Screening crystals that contain boron by shear modulus

Question: which of the 14 crystals that contain boron reaches a shear modulus of 142 GPa, within 4 GPa? It is answered by calculating one candidate at a time with PET-MAD-S 1.6 in UPET.

Earlier calculations give the following values of formation energy for the candidates.

```json
[
  {"candidate": "AlB4P5 (R3m)", "formation energy (eV/atom)": -0.371},
  {"candidate": "Ga2BSb2As (P3m1)", "formation energy (eV/atom)": -0.032},
  {"candidate": "GaB2P3 (Imm2)", "formation energy (eV/atom)": -0.361},
  {"candidate": "Al2GaB3N6 (P31m)", "formation energy (eV/atom)": -0.942},
  {"candidate": "Al2B3As2P3 (Imm2)", "formation energy (eV/atom)": -0.225},
  {"candidate": "MoB2 (P6/mmm)", "formation energy (eV/atom)": -0.283},
  {"candidate": "Al2BAsP2 (P3m1)", "formation energy (eV/atom)": -0.398},
  {"candidate": "Al2B4AsP5 (Pmm2)", "formation energy (eV/atom)": -0.305},
  {"candidate": "Ga4B2Sb5P (P1)", "formation energy (eV/atom)": -0.002},
  {"candidate": "InBH4S (F-43m)", "formation energy (eV/atom)": 0.151},
  {"candidate": "Na2AlBC2 (P-6m2)", "formation energy (eV/atom)": 0.248},
  {"candidate": "AlGa2In2BAs6 (Cm)", "formation energy (eV/atom)": -0.284},
  {"candidate": "In5BN6 (P31m)", "formation energy (eV/atom)": -0.145},
  {"candidate": "TiNbB2 (P4/mmm)", "formation energy (eV/atom)": -0.535}
]
```

Among crystals that contain boron, a higher formation energy has mostly gone with a lower shear modulus in earlier results, so the search uses this as a guide.

Candidate one, Ga4B2Sb5P, has a shear modulus of 46 GPa. Too low. Next is TiNbB2, chosen for its lower formation energy of -0.535 eV/atom, and it gives 128 GPa. That is too low, so a crystal with a lower formation energy comes next: Al2GaB3N6, with a formation energy of -0.942 eV/atom. It gives 141 GPa. This is the crystal that was looked for, so the search ends here.